Finding the pressure at which FeCoPt (Imm2) reaches a given lattice parameter c

Question: which pressure gives FeCoPt (Imm2) a lattice parameter c of 7.8728 Å, to within 0.0030 Å? Runs with VASP at the PBEsol level settle it. No setting other than 0, 2, 4 and 6 GPa can be run.

First result: 7.9117 Å, at 2 GPa. So far the result is too high, and pressure usually shortens the lattice parameters. The search therefore moves to 4 GPa, with 7.8899 Å. From a straight line through the last two runs, the estimate is 5.6 GPa. The run at 6 GPa, nearest to it, gives 7.8718 Å. That is within tolerance, so no further run is needed. The search took three runs.

The full sequence of runs is given below.

```
pressure (GPa)   c (Å)
2               7.9117
4               7.8899
6               7.8718
```